Setting the volume per atom of Sr2InPd2 (C2/c) by varying the strain along [001] under uniaxial stress

Using the unnamed code with r2SCAN, runs at several settings were made to find the strain along [001] under uniaxial stress at which the volume per atom of Sr2InPd2 (C2/c) is 25.645 Å³, within 0.008 Å³. Only the settings -0.8, 0, +0.8 and +1.6 % were available for the runs.

The search begins at 0 %, where the result is 25.690 Å³. Physics gives a clear hint here: stretching a crystal usually gives it more volume. With the value too high, the next setting to try was -0.8 %, and it produced 25.640 Å³.

Since this result lies within the tolerance, the search was complete after two runs. By interpolating between the runs, exactly 25.645 Å³ would correspond to a setting of about -0.720 %.